Among 13 crystals that contain oxygen, which one comes to a maximum zone-centre phonon frequency without LO shift of 350.1 cm⁻¹, within 20.0 cm⁻¹? To find out, RPBE calculations are run in SIESTA, one crystal at a time. For each candidate, the mean nearest-neighbour distance is already available from earlier work. The table lists them.

| candidate | structure | mean nearest-neighbour distance (Å) |
|---|---|---|
| Si3GeO8 | Cmmm | 1.8028 |
| ScAlO3 | R3c | 1.9392 |
| IrO2 | rutile | 1.9859 |
| HfTiO4 | I-4m2 | 2.0122 |
| Ba2ScNbO6 | Fm-3m | 2.2273 |
| Na2TaNbO6 | P4/mmm | 2.1630 |
| SrTiO3 | cubic perovskite | 2.1472 |
| Hg2O | Pn-3m | 2.2471 |
| ZnO | P4_2/mnm | 1.9952 |
| GaInCu2O4 | P-3m1 | 1.9595 |
| Ba2I2O | Cmmm | 3.1153 |
| MgZnO2 | P3m1 | 2.0235 |
| Mg2ZnCdO4 | P4mm | 2.1488 |

For crystals that contain oxygen, earlier results suggest that mean nearest-neighbour distance and maximum zone-centre phonon frequency without LO shift move in opposite directions: a larger mean nearest-neighbour distance usually means a lower maximum zone-centre phonon frequency without LO shift. This is how the candidates are chosen. For ZnO, the first candidate, the result is 554.4 cm⁻¹. Since the value lies above the target, we take Hg2O, whose mean nearest-neighbour distance is larger at 2.2471 Å. Its result is 356.3 cm⁻¹. This crystal is the one that was looked for, so the search stops here.